# Setting the lattice parameter a of Ga4Te3Se (P3m1) by varying the share of Se replaced by S

Using the unnamed code with PBE+D3(BJ), runs at several settings were made to find the share of Se replaced by S at which the lattice parameter a of Ga4Te3Se (P3m1) is 4.0073 Å, within 0.0020 Å. Only the settings 0, 33.3, 66.7 and 100 % were available for the runs.

Starting at 66.7 %, the calculation returns 3.9841 Å.

This is too low, and one run alone does not show which way to go, so a second run was made at 33.3 %, which gives 3.9957 Å.

The previous step went the right way without getting far enough, and so the next run at 0 %, further on, gives 4.0078 Å.

That is within the tolerance, so this run concluded the search.

If one interpolates between the runs, the value of exactly 4.0073 Å would lie at about 1.4 %.